We look among 13 crystals of the NiAs type for a bulk modulus of 187.29 GPa, within 10.00 GPa. The bulk modulus is computed for a single candidate at a time, using PBEsol in GPAW.

Past calculations have worked out the volume per atom for each of these crystals. The table below collects them.

```
candidate  volume per atom (Å³)
TaN                      10.618
ScSe                     19.845
CoSi                     12.137
GeSn                     23.452
NiBi                     18.796
TaAs                     16.994
NiSb                     16.770
AlN                       8.514
CoGe                     13.272
ZnS                      15.970
NiAs                     13.924
AuSn                     22.581
WN                        9.923
```

A rule of thumb guides the next pick. In earlier results for crystals of the NiAs type, those with a larger volume per atom mostly have a lower bulk modulus.

1. The first candidate is AuSn. Its bulk modulus comes out at 91.59 GPa.
2. Too low. NiBi has a smaller volume per atom, namely 18.796 Å³, so it comes next. It gives 107.43 GPa.
3. That falls short. Next is ZnS, whose volume per atom is smaller at 15.970 Å³. The calculation yields 100.44 GPa.
4. The rule of thumb fails for ZnS. Its result lies further off. Clearly the volume per atom is not the only factor, so the search goes on. To bring the value up, we need a smaller volume per atom. CoSi has 12.137 Å³ and gives 199.21 GPa.
5. A straight line through the last two results puts the target at a volume per atom of about 12.600 Å³. Of the crystals left, CoGe comes closest, at 13.272 Å³. It gives 177.83 GPa.

That is close enough to 187.29 GPa. The search among the crystals ends here.